Which of 12 crystals that contain aluminium has a band gap of 4.77 eV? A deviation of up to 0.20 eV is accepted. The band gap is computed with LDA in CP2K, for one crystal after another.

For each candidate, the volume per atom is already known from earlier calculations. The table shows these values.

| candidate | structure | volume per atom (Å³) |
|---|---|---|
| Al3Co | P4/mmm | 13.38 |
| YAl2Ga2InP6 | Cm | 22.11 |
| AlGa2InBi3As | Cm | 29.77 |
| Al2O3 | Cmcm | 7.94 |
| AlGa7Sb4As4 | P3m1 | 25.06 |
| Al2NCl | Pmn2_1 | 16.13 |
| Al5GaP6 | P3m1 | 19.96 |
| AlGePbH | P3m1 | 17.73 |
| YAlO3 | R-3c | 9.72 |
| AlGaSbAs | I2_12_12_1 | 25.03 |
| AlGaIn2As2P2 | Pmm2 | 23.49 |
| ScAl2GaO6 | R3 | 9.33 |

Among crystals that contain aluminium, a larger volume per atom mostly goes with a smaller band gap. The search uses this to choose the next candidate. The search starts with Al3Co. The result is 0.00 eV. The target is higher than this result. The next choice is Al2O3, whose volume per atom is smaller, at 7.94 Å³. It gives 4.76 eV. The target of 4.77 eV is met by this crystal. The search stops after two runs.